Which of these 9 crystals of space group C2 has a band gap of 3.84 eV, give or take 0.20 eV? We go through them one by one, computing the band gap with PBE in GPAW. All crystal structures had been relaxed with PBEsol before these calculations were run. Each candidate's mean atomic mass is already available, as listed here:

```json
[
  {"candidate": "Zn2Cd2Te3Se", "mean atomic mass (u)": 102.2},
  {"candidate": "Ge3CO8", "mean atomic mass (u)": 29.8},
  {"candidate": "Ti2GeO6", "mean atomic mass (u)": 29.4},
  {"candidate": "ZrHfSe2S2", "mean atomic mass (u)": 82.0},
  {"candidate": "Ga3In2As5", "mean atomic mass (u)": 81.3},
  {"candidate": "Sn3CO8", "mean atomic mass (u)": 41.3},
  {"candidate": "AgAsO2", "mean atomic mass (u)": 53.7},
  {"candidate": "Si3CO8", "mean atomic mass (u)": 18.7},
  {"candidate": "SiCO4", "mean atomic mass (u)": 17.3}
]
```

Among earlier results for crystals of space group C2, those with a higher mean atomic mass mostly have a smaller band gap, so that is what guides the choice here.

Our first pick is SiCO4. It comes out at 4.76 eV.

The result is too high, so a crystal with a higher mean atomic mass comes next: Ti2GeO6, with a mean atomic mass of 29.4 u. It gives 3.72 eV.

So this is the crystal we were looking for.